Here I determine the strain along [001] under uniaxial stress at which NiGe (Pnma) reaches a density of 8.290 g/cm³, within 0.006 g/cm³, by calculation with PET-OMAD-S in UPET 0.3.1. The settings available to me are -2, -1, 0, +1 and +2 %, and nothing in between.

Starting at 0 %, I get 8.322 g/cm³. So far the value is too high. From physics, stretching a crystal usually lowers its density. I therefore continue with +2 %, and the result is 8.267 g/cm³. A linear estimate from the last two runs puts the target at about +1.2 %. I use the nearest setting, +1 %, and obtain 8.291 g/cm³. This is within the tolerance, so the search ends here after three runs.